Finding a crystal with the wanted shear modulus among crystals of four elements

Among 12 crystals of four elements, we want one whose shear modulus comes to 28.2 GPa, within 2.0 GPa. Calculations run one candidate at a time with SevenNet-0 in SevenNet 0.13.0.

Below is the volume per atom of each candidate, as found in earlier calculations.

```
candidate            volume per atom (Å³)
Li2ScInO4 (I-4m2)                    10.9
La6MgInC2 (P4/mmm)                   29.1
LuMn2AlAs (I4mm)                     16.2
TiPbTeO2 (P4/mmm)                    18.5
TaNb3CN3 (P3m1)                      13.7
HfSi2GeO8 (Pm)                        9.5
Fe2Co3Ni6Pt (Pm)                     11.3
KLiNb2Se4 (P-3m1)                    20.9
GaIn4Sb3As2 (I-4m2)                  32.3
Cd4SiSnO8 (F-43m)                    13.4
GaIn2BiSe6 (R3)                      26.9
Mn6GeSnC2 (P4/mmm)                   11.4
```

Earlier results for crystals of four elements show that those with a larger volume per atom mostly have a lower shear modulus, which helps choose where to look next.

To start, we calculate Fe2Co3Ni6Pt and get 56.8 GPa. The value lies above the target, and TiPbTeO2, whose volume per atom of 18.5 Å³ is larger, is tried next. The result is 29.6 GPa. So this is the one, and no further candidates need checking.